Which biaxial strain in the (010) plane brings the in-plane stress of Ni2SiGe (Pmn2_1) to 2.2 GPa? We accept results within 0.4 GPa. Each run is done with SIESTA at the vdW-DF-C09 level. Runs can be done at -2, -1, +1 and +2 % and nowhere else. Any answer has to come from one of these settings.

At -2 %, the first calculation gives -3.8 GPa.

The search stands at a value that is too low. It is known that more stretching needs more tensile stress. Following that, the next setting is +1 %. It gives 2.4 GPa.

That is close enough to 2.2 GPa. We stop after two runs.